## Selection among crystals that contain nitrogen by minimum direct gap

Which of 14 crystals that contain nitrogen has a minimum direct gap of 3.0 eV, within 0.1 eV? Candidates were calculated one after another with PBEsol in Quantum ESPRESSO. Prior to these calculations, all structures were relaxed with LDA.

Each candidate's mean atomic mass, known in advance, appears in the table below.

| candidate | structure | mean atomic mass (u) |
|---|---|---|
| YScAlN3 | Imm2 | 33.81 |
| ScInN2 | R-3m | 46.95 |
| Si2GeN4 | P2_1/m | 26.40 |
| Si2GeN4 | R3m | 26.40 |
| Y3AlN4 | R-3m | 43.72 |
| YSc3In2N6 | C2/m | 44.79 |
| Y3InN4 | R-3m | 54.70 |
| Y3GaN4 | R-3m | 49.06 |
| ScAlGaN3 | Imm2 | 30.61 |
| KLi2BN2 | I4/mmm | 15.30 |
| ScIn5N6 | P31m | 58.59 |
| Sn3N4 | P6_3/m | 58.88 |
| GaAlN2 | P3m1 | 31.18 |
| Cs2Zn3SN2 | P6/mmm | 65.25 |

Among crystals that contain nitrogen, a higher mean atomic mass has mostly gone with a smaller minimum direct gap in earlier results. The search was guided by this relation.

With YScAlN3 as the first candidate, the minimum direct gap is 1.0 eV.

With the value below the target, we turned to KLi2BN2, whose mean atomic mass is lower at 15.30 u, giving 4.0 eV.

With the value above the target, we turned to Si2GeN4 (P2_1/m), whose mean atomic mass is higher at 26.40 u, giving 3.9 eV.

Next, GaAlN2 was chosen for its higher mean atomic mass of 31.18 u, since the previous value was too high. It yields 3.0 eV.

Accordingly, this is the crystal being sought, found after four runs.